The task for O (P4_2/mnm) is to find the pressure that brings its band gap to 2.777 eV, within 0.050 eV, using mTASK calculations in VASP 6.6.1. Before these calculations, all crystal structures had been relaxed with HSE06+D3. Available settings for the runs: 0, 1.5, 3 and 4.5 GPa, and no others.

At 0 GPa, the first calculation returns 3.812 eV.

With the starting run at the edge of the range and its value too high, all remaining candidates lie on one side. Result for 1.5 GPa: 3.330 eV.

The target should fall at about 3.2 GPa, going by a straight line through the last two runs. 3 GPa is the nearest available choice and gives 3.008 eV.

From the last two runs, a linear estimate gives roughly 4.1 GPa. The closest setting that can be run is 4.5 GPa, and it yields 2.748 eV.

Close enough to 2.777 eV. Done after four runs.